It is to be found which of 10 crystals of three elements reaches a band gap of 0.7 eV to within 0.1 eV. For this, HSE06 calculations in the unnamed plane-wave code are run on one candidate at a time. The crystal structures had been relaxed with PBEsol before these calculations were made.

The table below lists the known mean atomic mass of each candidate.

| candidate | structure | mean atomic mass (u) |
|---|---|---|
| LiCoO2 | R-3m | 24 |
| ZnSnO2 | P3m1 | 54 |
| TaPO4 | Cmmm | 46 |
| Si14SnC | P-42m | 33 |
| MgZnO2 | Pmn2_1 | 30 |
| NaScSe2 | R-3m | 56 |
| Mn3CdGe2 | P6/mmm | 70 |
| AlIn3N4 | Pm | 53 |
| Hf3VN4 | Pm-3m | 80 |
| LiScS2 | R-3m | 29 |

For crystals of three elements, it is known from earlier results that a higher mean atomic mass mostly goes with a smaller band gap. Candidates are chosen with this in mind. A first calculation was made for TaPO4, giving 0.0 eV. The value is too low. The search moves to a lower mean atomic mass. For Si14SnC, with 33 u, the result is 0.7 eV. Since this crystal meets the target, it is taken as the result of the search, which required two runs.